The question is at which pressure the density of AlAs (zinc blende) reaches 3.852 g/cm³, within 0.010 g/cm³. I answered it with PBE+D3 calculations in VASP. Keep in mind that I can only compute at 0, 2, 4 and 6 GPa.

I started at 0 GPa and got 3.658 g/cm³.

The current value is too low. I went to 2 GPa because pressure raises the density, and that run returned 3.757 g/cm³.

Fitting a straight line to the last two points puts the target near 3.9 GPa, so I ran the closest available setting, 4 GPa, and got 3.849 g/cm³.

Since this is within the tolerance, I ended the search here.

To sum up, here is each run in the sequence I carried them out:

| pressure (GPa) | density (g/cm³) |
|---|---|
| 0 | 3.658 |
| 2 | 3.757 |
| 4 | 3.849 |